At which pressure does LiZnAuSn (F-43m) attain a mean nearest-neighbour distance of 2.768 Å, within a tolerance of 0.003 Å? Calculations with r2SCAN in VASP are used to answer this. Calculations are available only at the following settings: 0, 1.5, 3, 4.5 and 6 GPa.

An initial calculation at 4.5 GPa yields 2.782 Å.

At this stage the result is too high. It is known that pressure usually brings the atoms closer together. The search therefore moves to 6 GPa, where the calculated value is 2.769 Å.

As this lies within the tolerance, the search terminates here.